Which strain along [0001] under uniaxial stress brings the density of Sb (R-3m) to 6.33 g/cm³, within 0.01 g/cm³? Calculations with PBE in CP2K can answer this. Runs are possible at -2.4, -1.2, 0, +1.2 and +2.4 % and at no other settings.

At +1.2 %, the calculation gives 6.19 g/cm³. At this point the result is too low. It is known that stretching a crystal usually lowers its density, so the search moves to 0 %. This gives 6.24 g/cm³. A straight line through the last two runs reaches the target at about -2.2 %. The nearest available setting is -2.4 %, which gave 6.33 g/cm³. With the result inside the tolerance, the search stops at this point.